We looked for the pressure at which the volume per atom of CsSnI2Cl (P4/mmm) comes to 42.59 Å³, give or take 0.30 Å³. All runs were done with PBE in VASP 6.6.1. The available runs cover 0, 1, 2 and 4 GPa, and nothing in between or beyond.

Starting at 2 GPa, we get 41.00 Å³. So far the result is too low. We know that pressure lowers the volume per atom, so the search moves to 0 GPa. That run gives 44.99 Å³. A straight line through the last two runs reaches the target at about 1.2 GPa. The nearest available setting is 1 GPa, which gives 42.74 Å³. This is close enough to the target of 42.59 Å³, and the search ends after three runs.